Crystals that contain hafnium: selection by formation energy

A search was made among 14 crystals that contain hafnium for a formation energy of -1.17 eV/atom, within 0.10 eV/atom, with each candidate calculated in turn using LDA in the unnamed plane-wave code.

For all candidates, the mean atomic mass was available beforehand. The values are listed below.

\begin{tabular}{lrr}
\hline
candidate & structure & mean atomic mass (u) \\
\hline
HfWS4 & Pmma & 81.76 \\
Ba3HfO5 & I4/mcm & 74.50 \\
BaCaHf2O6 & I4mm & 63.04 \\
Hf4Co7Ge6 & Im-3m & 91.90 \\
Hf2CS2 & I4/mmm & 86.62 \\
Zr3HfO8 & P-4m2 & 48.35 \\
Hf2Sn2Pb3C3 & R3m & 125.20 \\
Sr2ZrHfO6 & P4/mmm & 54.09 \\
SrCaHf2O6 & I-42m & 58.07 \\
HfTiTaN3 & P-3m1 & 74.89 \\
ZrHfC & Pmn2\_1 & 93.91 \\
HfTiO4 & P-4m2 & 48.39 \\
Hf3W3C2N4 & P321 & 97.25 \\
HfTiV2O8 & Imm2 & 38.02 \\
\hline
\end{tabular}

The choice of candidates was guided by earlier results for crystals that contain hafnium, in which the formation energy was mostly higher where the mean atomic mass was higher.

For Ba3HfO5, the first candidate, the calculated formation energy was -3.19 eV/atom.

As the value fell short of the target, the next candidate was Hf3W3C2N4, whose mean atomic mass was higher at 97.25 u. The result was -0.99 eV/atom.

A linear estimate based on the last two results gave a mean atomic mass of about 95.39 u. The candidate ZrHfC, with 93.91 u, was closest and resulted in -0.64 eV/atom.

The outcome for ZrHfC did not follow the rule of thumb, showing that the mean atomic mass was only a partial guide, and the search continued. Being too high, the result led to the choice of Hf2CS2, a crystal with a lower mean atomic mass of 86.62 u, which yielded -0.89 eV/atom.

By a linear estimate from the two latest results, the target corresponds to a mean atomic mass of about 78.46 u. The closest remaining candidate, HfWS4 at 81.76 u, yielded -1.16 eV/atom.

This crystal satisfied the requirement of -1.17 eV/atom, and the search closed after five runs.